**Picking one crystal from cadmium-doped crystals by its change in volume per atom**

The question is which of 9 cadmium-doped crystals reaches a change in volume per atom of 2.9 %, within 0.1 %. Candidates are calculated one after another using r2SCAN in VASP 6.6.1. Each candidate and its distance to the site's neighbours, computed earlier:

| candidate | crystal structure | defect | mean distance to neighbours (Å) |
|---|---|---|---|
| NaCu2 | cubic Laves | Cd-doped, cell of 24 atoms | 2.653 |
| ZnS | wurtzite | Cd-doped, cell of 36 atoms | 2.505 |
| InAgSe2 | R-3m | Cd-doped, cell of 28 atoms | 2.842 |
| SrAgAs | P6_3/mmc | Cd-doped, cell of 24 atoms | 2.663 |
| SnSbPS6 | R3 | Cd-doped, cell of 36 atoms | 2.725 |
| ThAl2Au2 | P4/nmm | Cd-doped, cell of 30 atoms | 2.671 |
| Y2ZnNiO6 | R-3 | Cd-doped, cell of 40 atoms | 2.221 |
| AlGa2As3 | P6_3mc | Cd-doped, cell of 36 atoms | 2.602 |
| Li5Tl2 | R-3m | Cd-doped, cell of 28 atoms | 3.074 |

For cadmium-doped crystals, earlier calculations found a smaller change in volume per atom mostly where the distance to the site's neighbours is larger. The next candidate is picked on that basis.

Starting with Cd-doped NaCu2: 3.3 %. Since the value is too high, Cd-doped SnSbPS6 is tried next for its larger distance to the site's neighbours of 2.725 Å. It gives −1.6 %. A straight line through the last two results puts the target at a distance to the site's neighbours of about 2.659 Å. Of those left, Cd-doped SrAgAs comes nearest (2.663 Å) and gives 1.2 %. Nothing found after three runs. Going by the results and the search rule, the distance to the site's neighbours sought lies between 2.653 Å and 2.663 Å. No remaining candidate sits in that interval. The nearest result was that of Cd-doped NaCu2, 3.3 %.